Screening crystals of space group Cmmm for a specified formation energy

The aim is to identify, among 11 crystals of space group Cmmm, a crystal whose formation energy is -1.29 eV/atom to within 0.05 eV/atom. Candidates are calculated one after another with MACE-MPA-0 using MACE. Each candidate's mean nearest-neighbour distance has already been calculated. The values are given in the table below.

| candidate | mean nearest-neighbour distance (Å) |
|---|---|
| MoSiGe | 2.6379 |
| ZrHfN | 2.2494 |
| LaGa2Pd | 2.7402 |
| CsKFe4As4 | 2.5715 |
| ZrTiSi2 | 2.6176 |
| RuPbSe4 | 2.5474 |
| FeIr2Sn3 | 2.7014 |
| As2O5 | 1.8288 |
| CaMgHfGe2 | 2.7454 |
| Mg5CuO6 | 2.1199 |
| Si2SnCO8 | 1.6946 |

Among crystals of space group Cmmm, a larger mean nearest-neighbour distance has mostly gone with a higher formation energy in earlier results, and the search uses this as a guide.

1. The first candidate is CsKFe4As4, with a formation energy of -0.27 eV/atom.
2. As the result exceeds the target, the next candidate should have a smaller mean nearest-neighbour distance. Mg5CuO6, with 2.1199 Å, yields -2.45 eV/atom.
3. On a straight line through the last two points, the target corresponds to a mean nearest-neighbour distance of approximately 2.3602 Å. The nearest remaining crystal, ZrHfN (2.2494 Å), gives -1.27 eV/atom.

This crystal is the one that was sought, and the search ends here.